For HfTiGe2 (Pmma), we want to find the biaxial strain in the (001) plane at which the mean nearest-neighbour distance comes to 2.709 Å, within 0.004 Å. We answer this with calculations using PBEsol in GPAW 26.7.0. It helps to know from the start that runs are possible only at 0, +1, +2 and +3 % and at no setting in between.

The search starts at +2 %, where the result is 2.735 Å. At this point the result is too high. Here a basic fact helps us: stretching a crystal usually moves its atoms apart. Following it, we choose 0 % for the next run and obtain 2.683 Å. If we draw a straight line through the last two results, it meets the target at roughly +1.0 %. We take the closest available setting, +1 %, and get 2.708 Å. This is within the tolerance, so we stop. In total the search needed three runs.